Dependence of the transverse speed of sound of CaF2 (fluorite) on share of Ca replaced by Cd

The share of Ca replaced by Cd required for the transverse speed of sound of CaF2 (fluorite) to reach 2.329 km/s, within a tolerance of 0.050 km/s, is located by a series of PBEsol runs in VASP. The accessible settings were limited to 0, 25, 50, 75 and 100 %, and no intermediate values were considered.

At 25 %, a value of 3.109 km/s is obtained. As this value lies above the target and the direction of change is not yet known, a second run is performed at 50 %, giving 2.740 km/s. A linear estimate from the last two runs places the target near 78 %, so the closest available setting, 75 %, is used next and yields 2.461 km/s. Since the target has not yet been reached, the setting is moved further in the same direction to 100 %, where 2.232 km/s is obtained. No setting meets the tolerance. The neighbouring settings 75 % and 100 % give results either side of the target of 2.329 km/s, but neither lies close enough. The nearer is 100 %, with 2.232 km/s, and a straight line between the two results reaches 2.329 km/s at about 89 %.